At which pressure does the band gap of MgFePbH6 (F-43m) reach 0.66 eV, within 0.03 eV? Calculations with r2SCAN in GPAW 26.7.0 are used to find out. The geometries come from an earlier relaxation with PBEsol. The available settings are limited to 0, 4, 8, 12 and 16 GPa.

We start at 8 GPa, which gives 0.90 eV. That is above the target, and a single run does not show which way to move, so a second run is made at 12 GPa. It gives 0.78 eV. Drawing a straight line through the last two results puts the target near 16.0 GPa. We run the nearest available setting, 16 GPa, and get 0.64 eV. Close enough to 0.66 eV, so no further runs are needed.